We searched for the biaxial strain in its plane that brought the film height of Hf2Sn2TeSe4S3 (single layer) to 3.365 Å, to within 0.008 Å, using PET-OMat-S calculations in UPET. Only a fixed set of settings was available for the simulations: -2, -1, 0, +1 and +2 %.

Starting at 0 %, the calculation returned 3.443 Å. The value was above the target, but one run gave no direction, so the next was made at -2 %, giving 3.533 Å. Fitting a straight line to the last two runs gave an estimate of about +1.7 %. The closest available setting was +2 %, and it yielded 3.366 Å. This matched 3.365 Å closely enough, and the search was complete.